**Determination of the share of B replaced by Ga at which InB2N3 (P6_3/mcm) attains a target band gap**

The question addressed here was at which share of B replaced by Ga the band gap of InB2N3 (P6_3/mcm) would equal 1.04 eV to within 0.08 eV. It was answered with r2SCAN+rVV10 calculations in VASP 6.6.1. Structural relaxation had been carried out beforehand with rev-vdW-DF2, and those structures were used without change. The grid of settings comprised 0, 25, 50, 75 and 100 % only.

Starting at 25 %, we obtained 2.11 eV. As the first result lay above the target and its dependence on the setting was not yet known, the next run was made at 75 %. This gave 1.19 eV.

Proceeding further in the same direction, to 100 %, gave 1.00 eV. This was within the tolerance, and the search ended.